## Target minimum direct gap in crystals of two elements

Using LDA in SIESTA, the minimum direct gap is calculated for candidates from 10 crystals of two elements in turn until one lies within 0.20 eV of 3.39 eV. Earlier calculations give the formation energy for every candidate, as shown in the following table.

```
candidate    structure  formation energy (eV/atom)
GaSe             P-6m2                       -0.57
SiGe              Pmma                        0.01
Nb2O5             Pmmn                       -3.03
MgS             P6_3mc                       -1.52
SiO2          P4_12_12                       -3.02
Na2O            rutile                       -1.41
AlN                R3m                       -1.91
MgO        zinc blende                       -2.93
Si7Ge             Amm2                        0.00
SiGe          wurtzite                        0.03
```

The candidates are crystals of two elements. For such crystals of two elements, earlier results link a higher formation energy with a smaller minimum direct gap in most cases. The choice relies on this link. SiO2 is calculated first and gives 5.67 eV. To bring the value down, MgS is calculated next, with a higher formation energy of -1.52 eV/atom. It yields 3.35 eV. The result matches the target of 3.39 eV within the tolerance, so this crystal is the one sought.